Among 8 crystals of space group P4/nmm, we look for one whose Young's modulus is 62.54 GPa, to within 2.00 GPa. Each candidate is calculated in turn with r2SCAN, using GPAW 26.7.0. We begin from the volume per atom of the candidates, available from earlier calculations and listed below.

| candidate | volume per atom (Å³) |
|---|---|
| KNaSe | 31.4 |
| NaTiAs | 21.0 |
| CsLiBr2 | 33.6 |
| CoSiGe | 13.6 |
| NaCuS | 16.7 |
| CsLiCl2 | 28.4 |
| NaCuSe | 18.8 |
| KMnAs | 24.7 |

Among crystals of space group P4/nmm, a larger volume per atom has mostly gone together with a lower Young's modulus in earlier results, and the search makes use of this.

1. Starting with KNaSe, we find a Young's modulus of 28.35 GPa.
2. The value falls short, so we pick KMnAs, whose volume per atom is smaller at 24.7 Å³. It yields 50.76 GPa.
3. The two latest results, taken on a straight line, point to a volume per atom of roughly 21.2 Å³. We choose NaTiAs, whose volume per atom of 21.0 Å³ is the nearest remaining, and obtain 62.45 GPa.

This crystal is therefore the one we were looking for.